Goal: find the biaxial strain in the (0001) plane at which the minimum direct gap of Ge3N4 (P6_3/m) reaches 1.274 eV, within 0.050 eV. We run BLYP calculations in SIESTA. Before these calculations, another method, PBE, relaxes the crystal structures. The only settings we can calculate are -1, 0, +1 and +2 %.

At 0 % the calculation returns 1.688 eV. The result lies above the target. To find out which way to go, we run at +2 % and get 1.177 eV. The target lies between the results at 0 % and +2 %, so we run next at +1 %, between them. It gives 1.444 eV. Between the neighbouring settings +1 % and +2 %, the result passes 1.274 eV, but neither run lands within the tolerance. The closest setting is +2 % with 1.177 eV. A linear estimate places the target at roughly +1.6 %.